Target: maximum zone-centre phonon frequency without LO shift of CaPb3 (Cu3Au type) equal to 157 cm⁻¹, tolerance 1 cm⁻¹. Variable: biaxial strain in the (001) plane. Method: PBEsol. Program: VASP 6.6.1. Runs are available only at the following settings: -3, -2, -1 and 0 %.

First run: setting 0 %, result 154 cm⁻¹.

Run 1 was made at an extreme setting, and its result was too low. The search therefore continues on one side only, with −1 %. Result: 157 cm⁻¹. This value lies within the tolerance around the target of 157 cm⁻¹, so the search stops here.